The aim was to find which of 9 crystals of space group P4/mmm had a volume per atom of 10.06 Å³, within 0.50 Å³. The volume per atom was calculated for one candidate at a time with PBE in Quantum ESPRESSO 7.5.

The mean atomic mass of each candidate was already known and is listed below.

```
candidate  mean atomic mass (u)
HfAl2SnO6                    45
Sr2HfSnO6                    57
ScVPb2O6                     61
KRu2BiO6                     55
Ni2PdPt                     105
Sr2ZrNbO6                    46
CsPbIF2                     101
Al2Rh                        52
La2ZnPt                     135
```

The choice of candidates followed a trend seen in earlier results for crystals of space group P4/mmm: where the mean atomic mass was higher, the volume per atom was mostly larger as well. The first calculation, for Sr2HfSnO6, returned 14.08 Å³. Above target, so the search moved to a lower mean atomic mass: HfAl2SnO6 (45 u) gave 10.34 Å³. It matched 10.06 Å³ within the tolerance, which identified it as the crystal looked for. The search took two runs.